## Finding a crystal with a set ionisation energy among films with (110) faces

Target: an ionisation energy of 4.9 eV, within 0.1 eV. Candidates: 9 films with (110) faces. Each is calculated in turn with optB88-vdW in CP2K. Input data: the band gap of each candidate, from earlier calculations.

```
candidate    crystal structure                    film  band gap (eV)
Ta2O5(110)                Cmmm                  14.9 Å          2.337
PtI2(110)               P2_1/c                  10.3 Å          0.477
SrCaF4(110)                  –  8 Å, Ca at the surface          5.659
CdO(110)           zinc blende                   9.1 Å          0.518
SrPbF4(110)                  –  8 Å, Pb at the surface          4.458
SnS(110)                  Pnma                   7.6 Å          1.167
YIrC2(110)                Amm2                   8.5 Å          0.272
BaSrF4(110)                  –  8 Å, Ba at the surface          5.131
SrF2(110)                    –  8 Å, Sr at the surface          5.590
```

Earlier results for films with (110) faces show a trend. Those with a larger band gap mostly have a higher ionisation energy. This guides the choice of candidates.

First, CdO(110) is tried. Its ionisation energy is 5.9 eV. The last result is too high. A crystal with a smaller band gap is next. This is YIrC2(110), with a band gap of 0.272 eV. It gives 3.9 eV. Too low. The next pick is PtI2(110), whose band gap is larger, at 0.477 eV. It gives 5.6 eV. Outcome: no crystal found. Range expected for the band gap: 0.272 eV to 0.477 eV. This range follows from the results so far and the search rule. No untried candidate lies within it. Closest result: 5.6 eV, obtained for PtI2(110). Runs made in total: three runs.